This section determines the biaxial strain in the (0001) plane that brings the in-plane stress of LiNbO3 (R3c) to −3.199 GPa, to within 0.300 GPa, using RPBE as implemented in VASP 6.6.1. Calculations are available only at the settings -1.5, -0.75, +0.75 and +1.5 %.

At −0.75 %, the first calculation yields −1.479 GPa. At this stage the value was too high. It is known that more stretching needs more tensile stress. The search therefore turned to −1.5 %, and the result was −3.038 GPa. Since this value is within the tolerance of the target value, no further runs are needed.